Target elastic constant C33 among crystals of space group P4/mmm

Using MACE-MPA-0 in MACE, we look through 10 crystals of space group P4/mmm one by one for an elastic constant C33 of 51.79 GPa, within 10.00 GPa.

We already have the mean nearest-neighbour distances of all the candidates from earlier work:

| candidate | mean nearest-neighbour distance (Å) |
|---|---|
| Cs2IBr | 3.8881 |
| CaZrSeO2 | 2.3873 |
| Sr2ZrHfO6 | 2.2479 |
| CdSnS2 | 2.8332 |
| ZrHfSiC | 2.5298 |
| Ti2CoMo | 2.6450 |
| NiCu2Hg | 2.6820 |
| CoCu9Pt2 | 2.5824 |
| BaHf2SnO6 | 2.2529 |
| LiLaIn6 | 3.2145 |

Among crystals of space group P4/mmm, a larger mean nearest-neighbour distance has mostly gone with a lower elastic constant C33 in earlier results. We use this to choose the next candidate.

The search begins with CdSnS2, giving 90.29 GPa.

Since the value is too high, a crystal with a larger mean nearest-neighbour distance comes next. That is LiLaIn6, at 3.2145 Å, and it yields 56.48 GPa.

The calculation for LiLaIn6 gives 56.48 GPa, which meets the target, so the search ends here after two runs.